Searching crystals that contain sodium for a target band gap

Here the task is to find, among 10 crystals that contain sodium, a crystal with a band gap of 1.45 eV, within 0.10 eV. The band gap is calculated in SIESTA 5.4.2 with PBEsol+D3, candidate by candidate. Relaxation of the crystal structures had been done with PBEsol before the present calculations. The candidates and their known mean atomic masses are as follows.

| candidate | mean atomic mass (u) |
|---|---|
| NaBiS2 (R-3m) | 74.02 |
| NaLiAl2Se4 (C222_1) | 49.97 |
| NaBiS2 (P4/mmm) | 74.02 |
| NaLiAs2Se4 (Cm) | 61.96 |
| NaLiBi2Se4 (P4mm) | 95.47 |
| Na2MgCl4 (Pbam) | 30.30 |
| Na2ZnSnO4 (C2/m) | 36.76 |
| NaLiP2Se4 (Cm) | 50.97 |
| NaBiS2 (Cccm) | 74.02 |
| NaBiS2 (I4_1/amd) | 74.02 |

Since earlier results for crystals that contain sodium mostly pair a higher mean atomic mass with a smaller band gap, the candidates are chosen accordingly.

1. The search starts with Na2MgCl4, which gives 5.07 eV.
2. Too high a result calls for a higher mean atomic mass. The choice falls on NaBiS2 (R-3m), whose mean atomic mass is 74.02 u, and it gives 1.41 eV.

With this result the search is complete after two runs, and this crystal is the one sought.